The question is at which biaxial strain in the (010) plane the minimum direct gap of Ge2N2O (Cmc2_1) reaches 2.76 eV, within 0.02 eV. Calculations with PBE in VASP answer it. No runs can be made at settings other than -3, -2, -1 and 0 %.

At 0 %, the first run gives 2.62 eV.
Step one took the extreme setting. The value came out too low. This leaves settings on a single side. -1 % is chosen next. The result is 2.76 eV.
The condition is fulfilled. No further runs are needed.